## Search over share of Ga replaced by Al for a chosen mean nearest-neighbour distance of Ga2TeSeS (Cc)

This search looks for the share of Ga replaced by Al at which the mean nearest-neighbour distance of Ga2TeSeS (Cc) equals 2.3819 Å within 0.0010 Å. Each run is a SevenNet-0 calculation in SevenNet 0.13.0. The available settings are 0, 25, 50, 75 and 100 %. I cannot run the calculation at any other value.

The first run, at 50 %, gives 2.3922 Å. This is too high. To learn which way to move, I run a second point at 25 %, which gives 2.4057 Å. The straight line through the last two results crosses the target at about 69 %. At the nearest setting, 75 %, I get 2.3891 Å. A linear estimate from the last two runs puts the target near 97 %, so I run at 100 %, the closest setting available. It gives 2.3817 Å. The value is within the tolerance, which completes the search in four runs.